This search went through 13 point defects in crystals that contain hafnium to find one with a change in volume per atom of 0.645 %, within 0.100 %, with the change in volume per atom obtained for each candidate in turn from r2SCAN+D3(BJ) calculations in VASP 6.6.1. For each candidate, the distance to the site's neighbours was available from previous calculations. These values are listed here.

| candidate | crystal structure | defect | mean distance to neighbours (Å) |
|---|---|---|---|
| Zr2Hf3Te5S5 | P3m1 | 25% Sc | 2.490 |
| Hf4TeSe7 | Pm | 7.14% Bi | 3.017 |
| HfSnSeS3 | P3m1 | Br-doped, cell of 24 atoms | 2.775 |
| ZrHf2Te2Se4 | P3m1 | P-doped, cell of 36 atoms | 2.547 |
| ZrHf2SeS5 | P3m1 | 12.5% V | 2.506 |
| HfSiTe | P4/nmm | Se-doped, cell of 24 atoms | 2.749 |
| ZrHf2Se3S3 | P3m1 | 12.5% Nb | 2.572 |
| ZrHf2TiSe8 | P-3m1 | 12.5% Bi | 3.148 |
| HfSnSe2S2 | P3m1 | I-doped, cell of 24 atoms | 2.952 |
| HfTi4Se5S5 | P3m1 | 20% As | 2.595 |
| Hf2TiTe2Se4 | P3m1 | 12.5% Br | 2.763 |
| Hf2PtS6 | P-3m1 | I-doped, cell of 36 atoms | 2.921 |
| Hf2TeSe2S | P3m1 | 11.1% Cl | 2.722 |

For point defects in crystals that contain hafnium, earlier results had shown that the distance to the site's neighbours and the change in volume per atom mostly rose together, with a larger distance to the site's neighbours giving a larger change in volume per atom. We relied on this when choosing.

Hf2TiTe2Se4 with 12.5% Br was taken first, and its change in volume per atom came out at -0.852 %. Since the value was too low, the next candidate had a larger distance to the site's neighbours. This was I-doped HfSnSe2S2, with a distance to the site's neighbours of 2.952 Å, and it gave 2.996 %. From the last two results, a linear estimate pointed to a distance to the site's neighbours of about 2.837 Å. Among the remaining candidates, Br-doped HfSnSeS3 was closest, with 2.775 Å, and its result was 0.614 %. With this result close enough to 0.645 %, the search among the crystals was complete.